Biaxial strain in the (0001) plane needed for a given maximum zone-centre phonon frequency without LO shift in AuPt (WC type)

At which biaxial strain in the (0001) plane does the maximum zone-centre phonon frequency without LO shift of AuPt (WC type) reach 168.8 cm⁻¹, within 0.8 cm⁻¹? Calculations with PET-OMAD-S in UPET answer this. We can run at 0, +0.75, +1.5 and +2.25 %. No other settings are possible.

At 0 %, the first run yields 163.7 cm⁻¹.

The first run at an extreme setting gave a value that was too low. This leaves settings on one side only. We therefore try +0.75 %. The result is 168.4 cm⁻¹. The result lies within the tolerance. No further runs are needed.